This section looks for a crystal among 14 crystals of space group P6_3/mmc whose density is 3.313 g/cm³, within 0.100 g/cm³. Candidates are calculated one after another with PBEsol in the unnamed code. Already available for all candidates is the mean atomic mass, given in this table.

```
candidate  mean atomic mass (u)
AlInCd2O5                    50
AlCu3                        54
ZrNi2Sn                      82
Zr2RuSi                      78
ScInCu                       74
HfBeSi                       72
V2GeC                        47
Nb2AlN                       57
Cd                          112
NbIr3                       167
Li2GeC                       25
SrSnTe3                     118
Zr2RuC                       74
Nb4CoS8                      53
```

Earlier results for crystals of space group P6_3/mmc show that those with a higher mean atomic mass mostly have a higher density. This guides the choice of candidates.

A first calculation for Nb2AlN yields a density of 6.854 g/cm³.

With the result too high, V2GeC follows, having a lower mean atomic mass of 47 u. It gives 6.716 g/cm³.

The result exceeds the target. Moving to a lower mean atomic mass, the next candidate is Li2GeC (25 u), which gives 3.266 g/cm³.

That makes it the crystal sought, and the search stops after three runs.